In this exercise, the biaxial strain in the (001) plane is varied until the volume per atom of ZrCuHg2 (F-43m) equals 19.481 Å³ within 0.010 Å³. The values are calculated with PBE using VASP. The admissible settings for a run are 0, +1, +2 and +3 %. No other values can be treated.

The first run, at 0 %, gives 19.227 Å³. Because stretching a crystal usually gives it more volume, a result that is too low tells us on which side of the current setting to look. The next run uses +2 % and yields 19.366 Å³.

A linear estimate from the last two results places the target near +3.7 %. We therefore run at +3 %, the nearest setting available, and obtain 19.485 Å³. The result therefore meets the target within the tolerance. In total, three runs were needed.